The question here is what strain along [0001] under uniaxial stress brings the density of SiGe7 (P3m1) to 5.07 g/cm³, to within 0.01 g/cm³. Calculations with PBEsol in GPAW 26.7.0 answer it. Calculations were possible at -4.5, -3, -1.5 and 0 %, and at no other settings.

First run at 0 %: 4.94 g/cm³. Stretching a crystal usually lowers its density. Given that the value is too low, -3 % is the sensible next setting, and it gives 5.03 g/cm³.

A linear estimate gives about -4.3 %. The closest available setting is -4.5 %, with 5.08 g/cm³. This one is inside the tolerance, and the search ends with three runs.